My target is a lattice parameter c of 2.9904 Å for SiO2 (rutile), with a tolerance of 0.0300 Å. I vary the share of Si replaced by Hf and calculate each setting with MACE-MPA-0 in MACE. My runs are restricted to 0, 25, 50, 75 and 100 %.

My first calculation was at 75 %. The result is 3.1091 Å.
The value is above the target, and with a single point I cannot tell which way to move. I tried 50 % next and got 3.0038 Å.
That is close enough to the target of 2.9904 Å, and the search ends here.